For ThO2 (Pnma), the strain along [010] under uniaxial stress is sought at which the uniaxial stress equals 2.98 GPa to within 0.40 GPa. The runs are done with PBEsol in VASP. Runs are available only at -2, -1, +1 and +2 %.

The first run, at +2 %, gives 4.06 GPa.

So far the value was too high. The next setting, +1 %, lies on the side indicated by the fact that more stretching needs more tensile stress. Its result was 2.08 GPa. Settings +1 % and +2 % are next to each other and their results enclose the target of 2.98 GPa. Neither is close enough. The closer of the two is +1 %, at 2.08 GPa. On a straight line between them, the target lies near +1.5 %.